Target: density of 2.9 g/cm³ (tolerance 0.2 g/cm³). Candidates: 13 crystals of four elements. Method: GFN1-xTB, tblite, one candidate per run.

Mean atomic mass is already known for each candidate:

| candidate | mean atomic mass (u) |
|---|---|
| AlGaInAs3 (Fdd2) | 72.72 |
| Al2Ga6As7P (Cm) | 64.23 |
| AlGa2In3P6 (C2) | 58.06 |
| Ga4In2SbAs5 (P3m1) | 83.74 |
| GaB3P2N2 (Imm2) | 24.01 |
| Si8Ge2SnC (Cm) | 41.72 |
| NbSi4Ge6Sn (C222) | 63.31 |
| AlGaInP3 (Pm) | 50.74 |
| Ga8GeSnO16 (P-1) | 38.66 |
| TaW2MoS8 (P1) | 75.09 |
| Si3Ge4Sn2C (Imm2) | 62.42 |
| NbMo3Se4S4 (P3m1) | 68.74 |
| WMoSe2S2 (P-6m2) | 83.64 |

Trend used for selection, valid for crystals of four elements: a higher mean atomic mass usually goes with a higher density, according to earlier results. First calculated: NbSi4Ge6Sn, with a density of 4.5 g/cm³. The result exceeds the target. The next choice, Si8Ge2SnC, has a lower mean atomic mass of 41.72 u and gives 3.3 g/cm³. Linear estimate from the last two results: mean atomic mass ≈ 34.52 u. Nearest remaining candidate: Ga8GeSnO16 (38.66 u), result 5.6 g/cm³. For Ga8GeSnO16, the deviation from the target increased despite the trend in mean atomic mass. The rule of thumb does not hold in every case. Since the value is above the target, GaB3P2N2 is chosen for its lower mean atomic mass (24.01 u). Result: 2.8 g/cm³. This crystal is the one that was looked for.